Using UPET with PET-OMAD-S, we search for the pressure that brings the density of ZrTiIr4 (F-43m) to 16.455 g/cm³ within 0.050 g/cm³. Calculations are available only at 0, 5, 10, 15 and 20 GPa.

The run at 0 GPa returns 15.665 g/cm³.

Because pressure raises the density, a value that is too low points to 5 GPa. It gives 15.954 g/cm³.

The linear estimate is about 13.7 GPa. Its nearest available setting, 15 GPa, returns 16.477 g/cm³.

This meets the target of 16.455 g/cm³ within tolerance, ending the search after three runs.